# Search for a target minimum direct gap among crystals of space group I-4

I go through 11 crystals of space group I-4 one by one, calculating the minimum direct gap with HSE06 in the unnamed plane-wave code, until one is within 0.080 eV of 0.433 eV.

The mean atomic mass is already known for every candidate:

<table>
<tr><th>candidate</th><th>mean atomic mass (u)</th></tr>
<tr><td>In2CuAgS4</td><td>66.2</td></tr>
<tr><td>InCu2BS4</td><td>47.6</td></tr>
<tr><td>AlGaSe5</td><td>70.2</td></tr>
<tr><td>AlGaTe5</td><td>105.0</td></tr>
<tr><td>HfZnCu2Se4</td><td>85.9</td></tr>
<tr><td>AlGaS5</td><td>36.7</td></tr>
<tr><td>ZrZnCu2Se4</td><td>74.9</td></tr>
<tr><td>MgCdPb2N4</td><td>75.9</td></tr>
<tr><td>MgBePb2As4</td><td>93.4</td></tr>
<tr><td>GaInAu2S4</td><td>88.3</td></tr>
<tr><td>CuAgHgSiTe4</td><td>113.8</td></tr>
</table>

In earlier results for crystals of space group I-4, mean atomic masses and minimum direct gaps mostly move in opposite directions, a higher mean atomic mass with a smaller minimum direct gap. That guides which candidate I try.

For InCu2BS4, the first candidate, the minimum direct gap is 2.499 eV. Since the value is too high, I pick MgBePb2As4, whose mean atomic mass is higher at 93.4 u. Result: 0.378 eV. It matches 0.433 eV within the tolerance, so this is the crystal I wanted.